Finding the thickness of a film with (100) faces at which MgMnGe (P4/nmm) reaches a target net spin moment per atom

The question is at what thickness of a film with (100) faces the net spin moment per atom of MgMnGe (P4/nmm) equals 0.885 μB, give or take 0.010 μB. Each run is an LDA calculation in CP2K 2026.2. Before the calculations, each structure was relaxed with PBEsol. The available settings are 3.8, 5.7, 7.7 and 9.6 Å, and no others.

At 3.8 Å, the result is 1.040 μB.

Too high on the first run, at the edge of the range. Only one direction is left to search. With 7.7 Å, the result is 0.834 μB.

Now the target is bracketed by 3.8 Å and 7.7 Å. A run at 5.7 Å gives 0.881 μB.

That matches 0.885 μB within the tolerance, so no more runs are needed.